### Screening crystals of four elements by maximum zone-centre phonon frequency without LO shift

Using GPAW at the PBE level, we looked for a crystal among 12 crystals of four elements whose maximum zone-centre phonon frequency without LO shift is 556 cm⁻¹, within 30 cm⁻¹, one calculation at a time. From earlier calculations, the candidates have the following volumes per atom:

| candidate | structure | volume per atom (Å³) |
|---|---|---|
| Cs2GaAgCl6 | P-3m1 | 31.8 |
| Mg2ZnAsP | P3m1 | 19.5 |
| MgZnCdO3 | P3m1 | 13.7 |
| YPbPS | P4/mmm | 24.6 |
| MgZn2CdS4 | P3m1 | 22.3 |
| Sc2BeP2Se | P-6m2 | 22.5 |
| ZnCuSeS | P3m1 | 20.6 |
| Mg2ZnCdO4 | P4mm | 11.0 |
| InCuSeS | R3m | 23.5 |
| LaTaGe2O8 | I-4m2 | 13.1 |
| Mg2ZnCdSe4 | P4mm | 21.3 |
| Sr2ZrSnO6 | I4/m | 13.9 |

Earlier results for crystals of four elements suggest that the maximum zone-centre phonon frequency without LO shift is mostly lower where the volume per atom is larger, and the search uses this as a guide.

Starting with Mg2ZnCdSe4, we obtain 231 cm⁻¹. The value is too low, so the next candidate, MgZnCdO3, has a smaller volume per atom (13.7 Å³). It yields 565 cm⁻¹. So this is the one, and the search is complete after two runs.